**Target formation energy: candidates from crystals of space group P3m1 that contain nitrogen**

We are looking for a crystal with a formation energy of -0.998 eV/atom, give or take 0.040 eV/atom, among 12 crystals of space group P3m1 that contain nitrogen. Each candidate is calculated in turn with PBEsol, using VASP 6.6.1.

Values of volume per atom already calculated for the candidates:

```
candidate   volume per atom (Å³)
In5BN6                     14.01
GaB3Sb2N2                  13.38
MgMoN2                      9.80
AlGaIn6N8                  14.21
Ta4CrW3N8                  10.22
YGa3In2N6                  13.78
Ga2InN3                    12.71
ZrTiN2                     10.57
CdSiN2                     12.08
Ga5InN6                    12.01
Nb3CrMoN5                   9.99
Al4In2Sb5N                 27.61
```

Previous results suggest that, for crystals of space group P3m1 that contain nitrogen, the formation energy is mostly higher where the volume per atom is larger. Candidates are picked with this in mind. Starting with GaB3Sb2N2: 0.425 eV/atom. That is too high, so a crystal with a smaller volume per atom is next: Nb3CrMoN5, whose volume per atom is 9.99 Å³. It gives -1.018 eV/atom. This is the crystal we were looking for, so the search stops here.